## ZnS (R3m): the pressure at which a target density is reached

This page records a search for the pressure that gives ZnS (R3m) a density of 4.504 g/cm³, within 0.030 g/cm³. All runs were made with PBEsol in Quantum ESPRESSO. Runs may be carried out at 0, 3, 6 and 12 GPa, and at no other settings.

The first run is made at 0 GPa, and 4.217 g/cm³ is obtained.

Because pressure raises the density, a value that is too low indicates on which side the next setting should lie. The setting 6 GPa was taken and yielded 4.505 g/cm³.

With this, the target of 4.504 g/cm³ is met within the tolerance, and the search is ended.

By interpolation between runs, the exact value of 4.504 g/cm³ corresponds to about 5.98 GPa.